The volume per atom of Ge2SeS (Pmn2_1) is to be brought to 21.307 Å³, within 0.100 Å³, by adjusting the pressure. Each run is an rVV10 calculation in Quantum ESPRESSO 7.5. Only the settings 0, 1.5, 3 and 4.5 GPa may be used for the runs.

A first run at 0 GPa gives 23.560 Å³. It is known that pressure lowers the volume per atom. With the current value too high, the appropriate next setting is therefore 1.5 GPa, giving 22.501 Å³. Linear estimation from the last two runs suggests 3.2 GPa. Taking the nearest available setting, 3 GPa, one obtains 21.708 Å³. The last step went the right way but not far enough, so the next run is at 4.5 GPa, further on. It gives 21.065 Å³. The search ends without a setting within the tolerance. Neighbouring settings 3 GPa and 4.5 GPa give results on either side of 21.307 Å³. Of these, 4.5 GPa is closer, with 21.065 Å³. Interpolating linearly places the target at about 3.9 GPa.